Runs with r2SCAN+D3(BJ) in GPAW 26.7.0 were carried out on HfSnS4 (P2/m) to find the share of S replaced by Te that gives a volume per atom of 25.5 Å³, within 0.5 Å³. The choice of setting is confined to 0, 25, 50, 75 and 100 %, as runs cannot be performed anywhere else.

A first run was made at 75 %, giving 30.5 Å³.

The result is too high. Since one run does not show which way to go, a second run was made at 25 %, giving 25.8 Å³.

The result lies within the tolerance of the target, and no further runs are made. In total, two runs were required.